Which of 12 crystals of space group P4/mmm that contain bromine has an elastic constant C13 of 9.33 GPa, within 1.00 GPa? To answer this, candidates are calculated one after another using PET-OMat-S in UPET 0.3.1. The candidates and their volume per atom, as obtained in earlier calculations, are tabulated below.

| candidate | volume per atom (Å³) |
|---|---|
| MgCuSbBr | 23.254 |
| Ti2SnBrN3 | 13.442 |
| BaNa2BrN | 25.886 |
| MgCuBiBr | 24.627 |
| CsRbSn2Br6 | 40.841 |
| MgCuPBr | 18.742 |
| Cs2CdPbBr5Cl | 38.525 |
| Cs2CdPbBr2Cl4 | 35.672 |
| MgCuAsBr | 20.127 |
| CsSnBrCl2 | 37.545 |
| Cs2ZnPbBr6 | 37.763 |
| Li2IBr | 24.279 |

Among crystals of space group P4/mmm that contain bromine, a larger volume per atom has mostly gone with a lower elastic constant C13 in earlier results. This trend is used to choose which candidate to try. MgCuSbBr is taken first, and its elastic constant C13 is 23.58 GPa. With the value above the target, a candidate with a larger volume per atom is needed, and BaNa2BrN (25.886 Å³) gives 12.40 GPa. This is too high, so a crystal with a larger volume per atom comes next: Cs2CdPbBr2Cl4, whose volume per atom is 35.672 Å³. It gives 11.08 GPa. The result lies above the target. The next choice, Cs2ZnPbBr6, has a larger volume per atom of 37.763 Å³ and gives 9.86 GPa. That matches the target of 9.33 GPa to within tolerance, so this crystal is the one sought, found after four runs.